Search among crystals of space group Pnma that contain sulfur for a given band gap

The question is which of 10 crystals of space group Pnma that contain sulfur reaches a band gap of 1.20 eV to within 0.03 eV. Candidates are calculated one after another with PBE+D3(BJ) in VASP.

The mean atomic mass of each candidate is already known and is listed below.

```json
[
  {"candidate": "Bi2S3", "mean atomic mass (u)": 102.8},
  {"candidate": "BiSI", "mean atomic mass (u)": 122.6},
  {"candidate": "P2S3", "mean atomic mass (u)": 31.6},
  {"candidate": "YCuS2", "mean atomic mass (u)": 54.1},
  {"candidate": "AsSI", "mean atomic mass (u)": 78.0},
  {"candidate": "SbSBr", "mean atomic mass (u)": 77.9},
  {"candidate": "As2S3", "mean atomic mass (u)": 49.2},
  {"candidate": "BiSCl", "mean atomic mass (u)": 92.2},
  {"candidate": "Sb2S3", "mean atomic mass (u)": 67.9},
  {"candidate": "SbSCl", "mean atomic mass (u)": 63.1}
]
```

For crystals of space group Pnma that contain sulfur, previous results show that the band gap is mostly larger where the mean atomic mass is higher. The next candidate is chosen with this in mind.

The calculation of YCuS2, as first candidate, yields 1.04 eV. Since the value lies below the target, Sb2S3 is chosen for its higher mean atomic mass of 67.9 u. Its result is 1.20 eV. This is the crystal that was sought, and the search ends.